We searched 11 films with (110) faces for a crystal whose ionisation energy equals 7.282 eV to within 0.100 eV, calculating one candidate at a time with WC in SIESTA 5.4.2.

Values of the mean nearest-neighbour distance from earlier calculations are given for all candidates in the table that follows.

| candidate | crystal structure | film | mean nearest-neighbour distance (Å) |
|---|---|---|---|
| BaSrO2(110) | P4/mmm | 8.2 Å | 2.57 |
| CdO(110) | – | 9 Å, Cd at the surface | 2.15 |
| SrF2(110) | fluorite | 10.2 Å | 2.45 |
| K2IBr(110) | P4/mmm | 14.8 Å | 3.44 |
| YVO4(110) | I4_1/amd | 5.0 Å | 1.80 |
| LiZnP(110) | half-Heusler | 18.3 Å | 2.45 |
| GaBi(110) | zinc blende | 4.6 Å | 2.73 |
| BaCdTe2(110) | – | 10 Å, Cd at the surface | 3.08 |
| LiAgF2(110) | Pmn2_1 | 8.5 Å | 1.94 |
| GaAs(110) | zinc blende | 12.1 Å | 2.46 |
| SnS(110) | Pnma | 3.8 Å | 2.65 |

Candidates were selected using the trend found earlier for films with (110) faces: a larger mean nearest-neighbour distance mostly came with a lower ionisation energy.

For SrF2(110), the first crystal calculated, the result was 6.145 eV. The result was too low, so a crystal with a smaller mean nearest-neighbour distance was chosen next: CdO(110), with a mean nearest-neighbour distance of 2.15 Å. It gave 5.760 eV. With CdO(110), the value departed from the target, contrary to the guide. Since the mean nearest-neighbour distance was evidently not the only influence, more candidates were tried. Since the value fell short of the target, the next candidate had a smaller mean nearest-neighbour distance. This was YVO4(110) (1.80 Å), which gave 7.332 eV. This crystal met the requirement, and the search ended after three runs.